Which of 12 films that contain phosphorus has an ionisation energy of 4.707 eV, within 0.030 eV? I calculate the ionisation energy with PBE in VASP 6.6.1, one candidate at a time.

For each candidate, the mean nearest-neighbour distance is known from earlier calculations and is given here.

| candidate | crystal structure | film | mean nearest-neighbour distance (Å) |
|---|---|---|---|
| Hg2PBr(11-20) | R3m | 6.5 Å | 2.48 |
| Al2SbP(11-20) | R3m | 12.4 Å | 2.45 |
| GaInAsP(100) | Pmn2_1 | 6.2 Å | 2.44 |
| Mg2PCl(11-20) | P3m1 | 5.9 Å | 2.48 |
| Al6As5P(010) | Cm | 12.1 Å | 2.43 |
| In3SbAsP(100) | Imm2 | 8.9 Å | 2.65 |
| InBP2(11-20) | P3m1 | 3.7 Å | 2.04 |
| AlIn4SbP4(010) | Cm | 6.3 Å | 2.52 |
| Ga2InSb2P(11-20) | P3m1 | 4.3 Å | 2.52 |
| Ga2In3As2P3(100) | Imm2 | 4.1 Å | 2.45 |
| Al4GaAs2P3(100) | Imm2 | 7.9 Å | 2.37 |
| AlGa2InP4(010) | Cm | 7.9 Å | 2.38 |

For films that contain phosphorus, earlier results suggest that the ionisation energy is mostly lower where the mean nearest-neighbour distance is larger. I let this guide the search.

For InBP2(11-20), the first crystal I calculate, the result is 5.256 eV. Too high, so the next candidate should have a larger mean nearest-neighbour distance. I pick Al4GaAs2P3(100), with 2.37 Å, which gives 5.518 eV. I expected Al4GaAs2P3(100) to come closer, but its result moved away from the target. The mean nearest-neighbour distance is clearly not all that counts, so I continue. Since the value is too high, I choose a crystal with a larger mean nearest-neighbour distance, namely AlIn4SbP4(010) at 2.52 Å. Its result is 5.154 eV. That is too high, so I turn to a crystal with a larger mean nearest-neighbour distance: In3SbAsP(100), whose mean nearest-neighbour distance is 2.65 Å. It gives 4.687 eV. This candidate is the one I wanted, found after four runs.